The question was at which pressure the lattice parameter a of Cu6SeS5 (P3m1) reaches 3.78 Å, to within 0.01 Å. I've tried to answer it with PET-OMat-S calculations in UPET. I should mention that I'm limited to 0, 1.5, 3 and 4.5 GPa, and runs at any other setting aren't possible.

To begin with I did a run at 0 GPa and got 3.82 Å. Because pressure usually shortens the lattice parameters, a value that is too high tells you which side of the range to search. I therefore went to 3 GPa and got 3.77 Å.

That falls within the tolerance, so no further runs were needed. Interpolating between the runs, exactly 3.78 Å would be reached at about 2.40 GPa.